Adjusting biaxial strain in the (001) plane to reach a target density in TaNbP2 (Pc)

This entry records a search for the biaxial strain in the (001) plane at which TaNbP2 (Pc) has a density of 8.578 g/cm³, to within 0.010 g/cm³. All runs use SevenNet-0 in SevenNet. No settings other than -1.5, -0.75, 0, +0.75 and +1.5 % could be computed in this series.

At -0.75 %, the result was 8.740 g/cm³. Since the value so far is too high and stretching a crystal usually lowers its density, the search continued with +0.75 %. This run gave 8.630 g/cm³. A straight line through the last two runs reaches the target at about +1.46 %. The nearest available setting, +1.5 %, gave 8.571 g/cm³. This result falls within the accepted tolerance around the target of 8.578 g/cm³. No further setting was tested.

For reference, all runs are collected in the following table in chronological order.

```
strain (%)  density (g/cm³)
-0.75                 8.740
0.75                  8.630
1.5                   8.571
```